Which of 13 crystals of space group P4_2/mnm has a density of 5.0 g/cm³, within 0.3 g/cm³? The density is calculated with PBEsol in the unnamed plane-wave code, one candidate at a time. The following table lists the known mean atomic mass of each candidate:

| candidate | mean atomic mass (u) |
|---|---|
| GaAs | 72.3 |
| In3Co | 100.8 |
| Zr2N | 65.5 |
| TiO2 | 26.6 |
| GaN | 41.9 |
| SnO2 | 50.2 |
| ZnO | 40.7 |
| WTe2 | 146.3 |
| Ti2N | 36.6 |
| BP | 20.9 |
| Ga3Co | 67.0 |
| Hf2N | 123.7 |
| MgO | 20.2 |

For crystals of space group P4_2/mnm, the mean atomic mass and the density tend to rise together. Earlier results show that a higher mean atomic mass mostly means a higher density. The search follows that hint.

The first calculation is for SnO2. It yields 6.9 g/cm³.

This is above the target. A candidate with a lower mean atomic mass should help, and TiO2 has one, at 26.6 u. Its result is 4.3 g/cm³.

Drawing a straight line through the last two results suggests a mean atomic mass of about 33.0 u. Next is Ti2N, which comes nearest with 36.6 u. It returns 5.0 g/cm³.

The result for Ti2N is 5.0 g/cm³, which meets the target of 5.0 g/cm³. The search needed three runs.